Calculations with PBEsol, carried out in VASP 6.6.1, are used to find the biaxial strain in the (0001) plane at which Y2C (R-3m) has a c-axis Drude plasma energy of 1.519 eV, to within 0.020 eV. At settings other than 0, +1.5, +3 and +4.5 %, no runs could be done.

At +4.5 %, the first calculation yields 1.460 eV.

The value from the first run is too low, and that run used the extreme setting. Accordingly, the search continues on the one remaining side with +3 %, which gives 1.515 eV.

With this value the tolerance is met, and the search is complete.